Which strain along [0001] under uniaxial stress gives ZrSi3O8 (P3) a minimum direct gap of 5.196 eV? The tolerance is 0.009 eV. Runs with RPBE in VASP settle this. Relaxation of the structures was done separately, with r2SCAN. Runs are available only at the following settings: -0.8, 0, +0.8 and +1.6 %.

At -0.8 % the result is 5.309 eV. The first setting tried was the outermost one available. The value it produced was too high. Only one direction is left open. The next run uses 0 % and returns 5.254 eV. By a linear estimate, the target lies near +0.84 %. The next run uses +0.8 %, which is nearest. It gives 5.191 eV. With 5.191 eV, the run at +0.8 % lies within the tolerance. The search is complete after three runs.